### Finding the share of Si replaced by Ge that gives CoSi2 (fluorite) a target bulk modulus

This page tracks a search for the share of Si replaced by Ge that brings the bulk modulus of CoSi2 (fluorite) to 185.70 GPa within 3.00 GPa, with each run done in VASP at the r2SCAN level. Runs are only possible at the following settings: 0, 25, 50, 75 and 100 %.

The first run, at 50 %, gives 160.46 GPa. Because the result is too low and the trend is not yet known, a second calculation follows at 75 %, with 141.96 GPa. From a straight line through the previous two points, the target should lie at roughly 16 %. Running at the nearest setting, 25 %, gives 186.75 GPa. That is close enough to the target of 185.70 GPa, and no further runs are needed.